Calculations with PBEsol in VASP, one candidate at a time, should find which of 15 crystals of space group Pnma that contain silicon has a longitudinal speed of sound of 6.28 km/s within 0.10 km/s.

Each candidate comes with a known mean atomic mass, as listed below:

```
candidate  mean atomic mass (u)
ZrPtSi                   104.80
HfNiSi                    88.42
NbPtSi                   105.36
ZrSi                      59.65
HfPtSi                   133.89
HfFeSi                    87.47
NbPdSi                    75.80
ZrMoSi                    71.75
TiSi                      37.98
HfPdSi                   104.33
TiPtSi                    90.34
Ba2Si                    100.92
TiNiSi                    44.88
TaPtSi                   134.71
ZrPdSi                    75.24
```

Among crystals of space group Pnma that contain silicon, a higher mean atomic mass mostly goes with a lower longitudinal speed of sound, as earlier results show. The search uses this to choose its candidates.

1. For TiPtSi, the first candidate, the calculated longitudinal speed of sound is 5.79 km/s.
2. A lower mean atomic mass should raise the value, so we try NbPdSi (75.80 u) and find 6.29 km/s.

That matches the target of 6.28 km/s, and the search stops after two runs.